The mean nearest-neighbour distance of LiInBi8Te14 (P2/m) was calculated with MACE at the MACE-MPA-0+D3(BJ) level for several values of the share of Bi replaced by Sb, until a value of 3.02 Å was reached within 0.01 Å. No runs are possible at settings other than 0, 12.5, 50 and 87.5 %.

A first run at 12.5 % gave 3.04 Å. The value was too high. To establish the direction of the change, a further run was carried out at 0 %, which gave 3.05 Å.

The target is reached at about 38 % according to a straight line through the last two results. At 50 %, the closest available setting, 3.02 Å was found. This result agrees with the target within the tolerance, so that no further runs were required.